Search among 12 crystals of space group I4/m for a longitudinal speed of sound of 5.184 km/s, tolerance 0.100 km/s. Each candidate run separately with PET-OMat-S in UPET 0.3.1. Each candidate already has a calculated mean nearest-neighbour distance. The values are below.

| candidate | mean nearest-neighbour distance (Å) |
|---|---|
| Co4Rh | 2.485 |
| Hf5CN4 | 2.262 |
| NbAg4 | 2.904 |
| Tl2Te5 | 2.964 |
| Pt4Mo | 2.751 |
| ThAl4C4 | 2.071 |
| Cu4Pd | 2.560 |
| Ba2LaVO6 | 2.155 |
| Ta8Ni3Pt | 2.559 |
| MnCrFe8Si2B4 | 2.112 |
| Ti4NbN5 | 2.112 |
| CoNi4Si10 | 2.329 |

For crystals of space group I4/m, a larger mean nearest-neighbour distance mostly goes with a lower longitudinal speed of sound. That is from earlier results. We use it to pick the next candidate.

Started with Hf5CN4. Got 5.790 km/s.

The value is too high. With a larger mean nearest-neighbour distance of 2.485 Å, Co4Rh is next and gives 5.134 km/s.

This is the crystal we were looking for. The search ends.